Which of these 14 crystals of space group Cmcm has a longitudinal speed of sound of 4.705 km/s, within 0.200 km/s? To find out, I calculate the longitudinal speed of sound for one candidate at a time with PBE in VASP 6.6.1.

Earlier calculations give the mean nearest-neighbour distance for every candidate, as follows:

```
candidate,mean nearest-neighbour distance (Å)
Si,2.3526
Ge3Pb,2.5583
NaLiH4Cl2O2,1.4750
MgHf2O5,2.0233
WO3,1.8233
Ag2S,2.4425
Cu2S,2.2235
Li4SiO4,1.7889
Au,2.8499
K2AgBi,3.2375
Na2AgSb,2.9633
LiTaO3,1.9177
Na2AgAs,2.8032
BiAsO4,1.8227
```

Earlier results for crystals of space group Cmcm show that those with a larger mean nearest-neighbour distance mostly have a lower longitudinal speed of sound, so I used that to guide the choice. Starting with BiAsO4, the result was 3.804 km/s. Since the result is below the target, I moved to a smaller mean nearest-neighbour distance and took NaLiH4Cl2O2 (1.4750 Å), which gave 4.626 km/s. That matches the target of 4.705 km/s within the tolerance, so this is the crystal I was looking for. It took two runs to find it.